# Target density of states near the Fermi level in crystals of space group P4/mmm that contain carbon

Goal: find one of 15 crystals of space group P4/mmm that contain carbon with a density of states near the Fermi level of 0.14 states/eV per atom, within 0.02 states/eV per atom. Candidates are calculated one by one with LDA in VASP 6.6.1.

Earlier calculations give the volume per atom of every candidate. The values are listed below.

```
candidate  volume per atom (Å³)
CoNiC2                      7.5
ZnCo6GeC2                   9.8
ZrVC2                      10.7
HfTiCN                     10.5
TiCrCN                      8.8
VMoC2                       9.4
ZnCr6GeC2                  10.8
TaRuCN                     10.1
ZrHfC2                     12.3
NbVC2                       9.9
TiAlC2                      9.6
TiTaC2                     10.3
TiNbC2                     10.3
Zr2CN                      12.1
TaWC2                      10.5
```

For crystals of space group P4/mmm that contain carbon, earlier results link the two properties. Those with a larger volume per atom mostly have a lower density of states near the Fermi level. The next candidate is chosen on this basis.

Candidate 1 is TiAlC2, with a result of 0.52 states/eV per atom. Too high. We pick a candidate with a larger volume per atom, Zr2CN (12.1 Å³). The result is 0.25 states/eV per atom. Above the target, so we move to a larger volume per atom. ZrHfC2 has 12.3 Å³ and gives 0.14 states/eV per atom. This crystal is the match. The search took three runs.